We search 14 crystals of four elements for one with a density of 6.63 g/cm³ to within 0.10 g/cm³. Candidates are calculated one after another using PBEsol in ABINIT.

The mean atomic mass of each candidate is already known and is listed below.

| candidate | structure | mean atomic mass (u) |
|---|---|---|
| In4SbAs2P | P3m1 | 95 |
| Sr2ZrTiO6 | P4/mmm | 41 |
| ScAlIn2N4 | Cmmm | 45 |
| Sr2TiBr2N2 | I4/mmm | 59 |
| Na2TaNbO6 | R-3 | 42 |
| YScAl2O6 | Imm2 | 28 |
| BaSrTi2O6 | Pmm2 | 42 |
| NaTi2BiO6 | R3 | 42 |
| TiTaNb2C4 | P4/mmm | 58 |
| Tl2Bi2Te3Se | Cm | 161 |
| In2BAs2P | I-4m2 | 70 |
| KLiNb2O6 | C2 | 33 |
| YScAlN3 | Imm2 | 34 |
| HfNbAlC | P-3m1 | 78 |

The choice of the next candidate follows a tendency seen in earlier results for crystals of four elements, where a higher mean atomic mass mostly goes with a higher density.

For HfNbAlC, the first candidate, the density comes out as 8.42 g/cm³.

Because this is too high, the search moves to YScAlN3, a crystal with a lower mean atomic mass of 34 u. Its result is 4.91 g/cm³.

The last two results define a straight line that reaches the target at a mean atomic mass of about 56 u. The nearest candidate still available is TiTaNb2C4, with 58 u, and its result is 8.93 g/cm³.

From the last two results, a linear estimate suggests a mean atomic mass of about 44 u. We therefore calculate ScAlIn2N4, whose mean atomic mass of 45 u is the closest left, and obtain 6.59 g/cm³.

With 6.59 g/cm³, ScAlIn2N4 meets the target, so four runs were needed in total.